This search varies the biaxial strain in the (0001) plane for AlCuTe2 (P3m1) until its mean nearest-neighbour distance comes within 0.0020 Å of 2.5786 Å. Each run uses PBE in SIESTA. Runs are possible only at -3, -2, -1 and 0 %.

Starting at 0 %, the calculation returns 2.6007 Å. With the value too high, the search turns to -2 %, because stretching a crystal usually moves its atoms apart. The run gives 2.5789 Å. The result is close enough to the target of 2.5786 Å. The search stops here.